Finding a target band gap among films with (001) faces

We search 10 films with (001) faces for a band gap of 1.51 eV within 0.20 eV, running vdW-DF-C09 in SIESTA 5.4.2 on one candidate after another. The table below lists the mean nearest-neighbour distance of each candidate from earlier calculations.

```
candidate      crystal structure                     film  mean nearest-neighbour distance (Å)
RbAg2Br3(001)                  –  10 Å, Ag at the surface                                 2.97
RbK2Br3(001)                   –   10 Å, K at the surface                                 3.31
YIn2N3(001)                 Immm                   10.0 Å                                 2.28
LiBeAs(001)               P4/nmm                   12.1 Å                                 2.45
Ni2Cu2Rh(001)                  –  12 Å, Rh at the surface                                 2.47
Ni2Cu3(001)                 Immm                   12.4 Å                                 2.46
RbBr(001)                      –  10 Å, Rb at the surface                                 3.38
Ni2Cu2Au(001)                  –  12 Å, Au at the surface                                 2.47
Ga4Ni3(001)                 C2/m                    9.3 Å                                 2.39
Cs2RbBr3(001)                  –  10 Å, Cs at the surface                                 3.41
```

Earlier results for films with (001) faces show that a larger mean nearest-neighbour distance mostly goes with a larger band gap. This guides the choice of the next candidate.

We start with Ga4Ni3(001), which gives 0.00 eV. The result falls short of the target. We move to a larger mean nearest-neighbour distance and take Ni2Cu2Rh(001) (2.47 Å), which yields 0.00 eV. That is too low, so the next candidate has a larger mean nearest-neighbour distance: RbAg2Br3(001), at 2.97 Å. It gives 1.43 eV. With 1.43 eV, RbAg2Br3(001) satisfies the target of 1.51 eV. We stop after three runs.